# Screening crystals of space group I-4m2 for a target elastic constant C11

The task is to find, among 12 crystals of space group I-4m2, a crystal whose elastic constant C11 is 97.87 GPa to within 2.00 GPa. Each candidate is calculated in turn with Stillinger-Weber, using LAMMPS 22 Jul 2025. From earlier calculations we know the mean nearest-neighbour distance of each candidate, and these values are collected in the table that follows.

| candidate | mean nearest-neighbour distance (Å) |
|---|---|
| Cd2HgTe3 | 2.80 |
| Zn4HgS5 | 2.37 |
| Zn7Se2S5 | 2.37 |
| Hg7Se2S5 | 2.55 |
| ZnHg4S5 | 2.48 |
| Zn5Te2SeS2 | 2.47 |
| Hg5Se2S3 | 2.57 |
| Cd3Se2S | 2.58 |
| Zn2Cd3TeS4 | 2.46 |
| ZnCd4Te4Se | 2.71 |
| Zn2HgSe2S | 2.45 |
| Hg5TeSe4 | 2.65 |

Among crystals of space group I-4m2, earlier results show that the elastic constant C11 is mostly lower when the mean nearest-neighbour distance is larger, which gives us a sensible order in which to test the candidates.

1. The first candidate is Zn4HgS5, and the calculation gives 104.03 GPa.
2. Since we are above the target, the next candidate should have a larger mean nearest-neighbour distance. We choose Zn2HgSe2S, whose mean nearest-neighbour distance is 2.45 Å, and get 99.03 GPa.

The search among the crystals is complete, since this one meets the target of 97.87 GPa.